**Selection of a crystal with a given band gap from crystals that contain cadmium**

Which of 12 crystals that contain cadmium has a band gap of 0.49 eV, within 0.05 eV? The band gap is calculated with AM05 in SIESTA 5.4.2, one candidate at a time.

The table below lists the candidates together with their formation energy, as obtained in earlier calculations.

```
candidate	formation energy (eV/atom)
CdSnSbCl (Amm2)	-0.2517
ZnCdPbSe3 (P3m1)	-0.4361
MgCd2HgSe4 (Cm)	-0.6705
GaCd3N (Pm-3m)	0.4199
CdPbSeS (R3m)	-0.5433
BaCd2Sb2 (P-3m1)	-0.5402
LiCdAu6 (P4/mmm)	-0.2232
Cd2SeS (P-4m2)	-0.6035
ZnCd3Te4 (Cmmm)	-0.1772
BeCd3Te2Se2 (P3m1)	-0.3074
Cd4SiS6 (Cc)	-0.6376
Cd2SiSnO6 (R3)	-1.5986
```

Earlier results for crystals that contain cadmium show that a higher formation energy mostly goes with a smaller band gap. This is used to guide the choice of candidates.

The first crystal calculated is ZnCdPbSe3, with a band gap of 1.18 eV. As the value lies above the target, GaCd3N is selected, having a higher formation energy of 0.4199 eV/atom. It gives 0.00 eV. A straight line through the last two results puts the target at a formation energy of about 0.0644 eV/atom. Of the candidates left, ZnCd3Te4 comes nearest, at -0.1772 eV/atom. It gives 0.00 eV. As the value lies below the target, BeCd3Te2Se2 is selected, having a lower formation energy of -0.3074 eV/atom. It gives 0.59 eV. By a straight line through the last two points, the target lies near a formation energy of -0.2853 eV/atom. CdSnSbCl, with -0.2517 eV/atom, comes closest and gives 0.00 eV. On the basis of the results obtained and the rule by which the search was guided, the wanted crystal is expected to have a formation energy between -0.3074 eV/atom and -0.2517 eV/atom. No untried candidate falls within this range, and the search is therefore closed without a match. The closest result, 0.59 eV, was obtained for BeCd3Te2Se2.